## Finding the biaxial strain in the (001) plane at which CaTaFe4 (F-43m) reaches a chosen volume per atom

For CaTaFe4 (F-43m), the question is what biaxial strain in the (001) plane gives a volume per atom of 13.730 Å³, within 0.020 Å³. Runs at different settings were calculated in VASP with PBEsol. No settings other than 0, +1, +2 and +3 % can be used in the calculations.

The value at 0 %, the first setting tried, is 13.608 Å³. At this stage the value is too low. Since stretching a crystal usually gives it more volume, the search moved to +2 %, and the calculation there gave 13.842 Å³. A linear estimate from the last two runs gives about +1.0 %. The next run is therefore made at +1 %, the nearest available setting, and gives 13.728 Å³. With this value inside the tolerance, the search is finished.

The following table gathers every run from this section, listed in the order they were made.

```
strain (%)  volume per atom (Å³)
0                         13.608
2                         13.842
1                         13.728
```